Task: find the biaxial strain in the (0001) plane that brings the density of ScInN2 (P3m1) to 5.365 g/cm³ (tolerance 0.007 g/cm³). Method: r2SCAN, program: the unnamed code. Only the following settings are available for calculation: -3, -2, -1 and 0 %.

First run: 0 %, result 5.221 g/cm³. With the value too low, the next setting is chosen on the side indicated by physics: stretching a crystal usually lowers its density. This gives -1 %, with the result 5.262 g/cm³. A straight line through the last two runs reaches the target at about -3.5 %. The nearest available setting is -3 %, which gives 5.364 g/cm³. This meets the target 5.365 g/cm³ within the tolerance. The search ends, having taken three runs.